The task was to identify, among 13 crystals that contain manganese, a crystal with a Debye temperature of 571.1 K ± 10.0 K. I calculated candidates one by one using PBE in VASP.

The volume per atom of each candidate is known from earlier calculations and is listed below.

```
candidate,volume per atom (Å³)
Nb2Mn (P-3m1),15.613
NaMnF3 (cubic perovskite),14.721
Mn2NiPt (I4/mmm),13.914
HfMn (CsCl type),15.856
MnSe (wurtzite),26.188
MnCo3 (Pmmm),10.720
Mn6Ga2CN (P4/mmm),10.895
TiVMnCo (P4mm),12.515
MnFe (CsCl type),11.102
MnSnO4 (Cmmm),11.065
MnRh (CsCl type),13.945
CsMnF3 (cubic perovskite),16.869
MnPtSi (half-Heusler),16.325
```

Earlier results for crystals that contain manganese link the two properties: a larger volume per atom mostly means a lower Debye temperature. I pick the candidate accordingly.

I started with Mn6Ga2CN and obtained 608.6 K. To bring the value down, I picked TiVMnCo, with a larger volume per atom (12.515 Å³), and got 485.4 K. By a linear estimate from the last two results, the target corresponds to a volume per atom near 11.388 Å³. The closest candidate left is MnFe, at 11.102 Å³. It gave 509.5 K. Since the value falls short of the target, I took MnSnO4, whose volume per atom is smaller at 11.065 Å³. The result was 571.1 K. That matches the target of 571.1 K within the tolerance, so this is the crystal I was after.